Our aim is to tune the share of In replaced by Ga until the Grüneisen parameter of InP (zinc blende) equals 0.700 within 0.001, with every step computed using PBEsol in VASP 6.6.1. Runs can be made at 0, 25, 50, 75 and 100 %, but not at values in between or beyond these.

The search opens with a run at 0 %, and the result is 0.610.

The first run already used a setting at one end of the available range, and its value came out too low. Only settings on one side of it are therefore left to try, so the search moves on to 50 %, which gives 0.666.

A linear estimate from the last two runs places the target at roughly 80 %, so the next run is at the nearest available setting, 75 %. It gives 0.700.

Since this is within the tolerance, no further runs are needed, and the search ends after three runs.